Matching a required ionisation energy within a set of single layers

For 12 single layers, the aim is to find one with an ionisation energy of 6.42 eV (tolerance 0.05 eV). The ionisation energy was obtained one candidate at a time, using HSE03 in VASP. Structural relaxation was done separately with PBE+D3(BJ), and the relaxed structures were used as input.

Values of band gap known from earlier calculations are listed below for each candidate:

```
candidate  band gap (eV)
Sb2Se3              1.17
InS                 2.62
InSe                2.30
InTe                2.13
PbI2                3.15
GeSnSe2S2           0.75
Y2Se3               2.65
GeSn3Se8            0.87
ZrHfSe4             0.92
Hf2TiSnS8           1.29
Sb2S3               1.78
HfIN                1.59
```

For single layers, earlier results show that a larger band gap mostly goes with a higher ionisation energy. This was used to guide the choice. The search begins with PbI2. Its ionisation energy comes out as 6.77 eV. This is too high, so a crystal with a smaller band gap is taken next: Y2Se3, with a band gap of 2.65 eV. It gives 7.17 eV. Contrary to the rule of thumb, Y2Se3 moved the result away from the target. Band gap alone does not decide the outcome, and the search goes on. To bring the result down, HfIN was tried, having a smaller band gap of 1.59 eV. It gives 5.42 eV. A linear estimate from the last two results places the target near a band gap of 2.20 eV. The closest remaining candidate is InTe, at 2.13 eV, which gives 5.78 eV. To bring the result up, InS was tried, having a larger band gap of 2.62 eV. It gives 6.83 eV. The linear estimate based on the last two points gives a band gap of about 2.43 eV. Among the candidates not yet calculated, InSe is closest at 2.30 eV. It gives 6.40 eV. This crystal is thus the one that was sought, found after six runs.